For Si2Ge3SnN8 (Pm), we searched for the biaxial strain in the (001) plane yielding a density of 4.74 g/cm³ within 0.01 g/cm³, with each run calculated at the PBE level in GPAW. Runs can be carried out only at -0.5, 0, +0.5 and +1 %, with no intermediate settings.

The first run, at -0.5 %, gives 4.77 g/cm³.

With the current value too high, the choice of the next setting follows from the fact that stretching a crystal usually lowers its density. Accordingly, 0 % is calculated next and yields 4.74 g/cm³.

This value is within the tolerance, so the search ends after two runs.